Our goal was a density of 3.29 g/cm³, within 0.01 g/cm³, for Si9Ge5 (R3m). The question was which biaxial strain in the (10-10) plane gave this, and we found out by calculation with MACE-MPA-0 in MACE 0.3.16. We could only run calculations at -3, -1.5, 0, +1.5 and +3 %, so we limited the search to these settings.

We began with a run at 0 %, which gave 3.42 g/cm³. We were too high at this stage. Since stretching a crystal usually lowers its density, we moved to +1.5 %, on the side that should correct this. That run gave 3.35 g/cm³. The last two runs defined a straight line, which met the target at about +2.8 %. We chose +3 % as the nearest setting, and it gave 3.28 g/cm³. That was close enough, and the search ended here.